Let us ask at what biaxial strain in the (001) plane the electronic permittivity of Al2Ga3InN6 (P-4m2) equals 5.96, allowing a tolerance of 0.01. The answer comes from calculations with PBE, made in the unnamed plane-wave code. Only a discrete set of settings can be examined here, namely -1.5, 0, +1.5 and +3 %.

Starting at 0 %, we find 6.02. This is too high, and a single run does not tell us in which direction to move, so a second run is made at −1.5 %. It gives 5.96. With this result inside the tolerance, the search is complete. It took two runs.